### Minimum direct gap of CdI2 (CdI2 type) as a function of number of layers

Runs with LDA in GPAW 26.7.0 are used to find the number of layers at which CdI2 (CdI2 type) reaches a minimum direct gap of 2.699 eV. A deviation of up to 0.020 eV is accepted. The geometries used here were relaxed with r2SCAN+rVV10 first. The settings available for runs are 1, 2, 3 and 4 layers, and no others.

The search begins with a run at 4 layers, which gives 2.380 eV. The first run at an extreme setting gave a value that was too low. This leaves settings on one side only. We therefore try 3 layers. The result is 2.446 eV. The value moved toward the target but did not reach it. A run further on, at 2 layers, gives 2.549 eV. That step helped, but not enough. We go on to 1 layer. There the value is 2.713 eV. This is within the tolerance of the target, 2.699 eV. The search ends here, after four runs.